## Among crystals of four elements, a crystal with the right effective electron mass

One of 13 crystals of four elements is wanted with an effective electron mass of 0.312 mₑ, within 0.060 mₑ. Candidates are calculated one at a time with PBE+D3(BJ), using GPAW 26.7.0. Before these calculations, the crystal structures had been relaxed with a different method, PBE. Each candidate's band gap has been calculated before, and those values are collected below.

| candidate | band gap (eV) |
|---|---|
| CsRbCl2O6 (R3m) | 5.5 |
| Zn2CdHgS4 (P3m1) | 0.7 |
| Ga3In3As2P4 (Cm) | 0.3 |
| Al3Ga3In2N8 (P-4) | 1.7 |
| AlGa5As3P3 (Pm) | 1.0 |
| LaLuAl2O6 (I-42m) | 3.9 |
| Si2GeSnO8 (Pm) | 1.8 |
| GaInBi2O6 (R3) | 3.0 |
| SiGeN2O (Cc) | 3.6 |
| AlCuAsBr (I2_12_12_1) | 1.0 |
| MgZnGe2O6 (C2/c) | 2.4 |
| MgZnCdS3 (P3m1) | 1.7 |
| Li2BiSbO6 (R3) | 1.7 |

For crystals of four elements, previous calculations show that those with a larger band gap usually also have a larger effective electron mass, and the search makes use of this trend.

The first candidate is CsRbCl2O6, and its effective electron mass comes out at 1.575 mₑ. Being too high, the result points towards a smaller band gap, so Si2GeSnO8 is tried next. Its band gap is 1.8 eV, and it yields 0.298 mₑ. The result sits close enough to the target to settle the matter, and the search ends with this crystal after two runs.